## How to set the biaxial strain in the (11-20) plane so that LuAl3O6 (R3) reaches a chosen minimum direct gap

We want the biaxial strain in the (11-20) plane at which LuAl3O6 (R3) has a minimum direct gap of 4.71 eV, give or take 0.01 eV. The runs below use PBE in GPAW. For this one, runs can be done at 0, +0.75, +1.5 and +2.25 % and nowhere in between.

I started at 0 %, which gives 4.91 eV. Too high on the first try, and that try was already at one end of the range. So the remaining candidates all lie on one side, and the next run uses +0.75 %, giving 4.88 eV. Moving on in the same direction, to +1.5 %, gives 4.82 eV. From the last two results, a straight line hits the target at roughly +2.88 %. The nearest setting, +2.25 %, gives 4.71 eV. The result is within the tolerance around the target, which ends the search after four runs.